### Searching crystals of three elements for a chosen maximum zone-centre phonon frequency without LO shift

The task is to find which of 14 crystals of three elements has a maximum zone-centre phonon frequency without LO shift of 750 cm⁻¹, within 20 cm⁻¹. We shall calculate the maximum zone-centre phonon frequency without LO shift with r2SCAN in VASP, taking one candidate after another.

Earlier calculations provide the following values of the mean nearest-neighbour distance for the candidates.

```
candidate,structure,mean nearest-neighbour distance (Å)
Mg3BN3,P4/mmm,1.75
Sn3Te2Se,I4/mmm,3.07
Cd4Se3S,P3m1,2.61
NiAuSn,I4/mmm,2.68
VAlFe2,Heusler,2.45
Ga4BiP3,P-43m,2.43
K2PdAs2,Cmcm,2.82
Ag4Br3Cl,Pm-3m,2.86
Hg2SeS,P-4m2,2.61
Cd6TeS5,P31m,2.57
Sc3AlN4,I4/mmm,2.15
ThTi2O6,C2/m,1.94
MnAlCo2,Heusler,2.45
YSc2N3,P-3m1,2.31
```

A helpful pattern from earlier results on crystals of three elements is that a larger mean nearest-neighbour distance usually comes with a lower maximum zone-centre phonon frequency without LO shift. We follow it when choosing. We start with Ga4BiP3, whose maximum zone-centre phonon frequency without LO shift comes out as 331 cm⁻¹. The result is below the target, so the next candidate should have a smaller mean nearest-neighbour distance. We choose Sc3AlN4, with 2.15 Å, and get 613 cm⁻¹. If we draw a straight line through the last two results, the target falls at a mean nearest-neighbour distance of roughly 2.01 Å. The closest remaining candidate is ThTi2O6 (1.94 Å), which gives 763 cm⁻¹. That is close enough to the target of 750 cm⁻¹, so the search ends with this crystal.